Finding the pressure that gives GeSnTeS (P4/mmm) a chosen mean nearest-neighbour distance

This section asks what pressure brings the mean nearest-neighbour distance of GeSnTeS (P4/mmm) to 2.9188 Å. A tolerance of 0.0030 Å applies, and the calculations use MACE-MPA-0 in MACE. Calculations are available only at 0, 1, 2 and 3 GPa.

The initial run is made at 0 GPa and gives 2.9524 Å. The value so far is too high. It is known that pressure usually brings the atoms closer together. The next run therefore uses 1 GPa, which gives 2.9342 Å.

A linear estimate based on the two most recent runs gives about 1.8 GPa. The nearest setting available is 2 GPa, and the result there is 2.9176 Å. The target of 2.9188 Å is thus met within the tolerance. The search ends after three runs.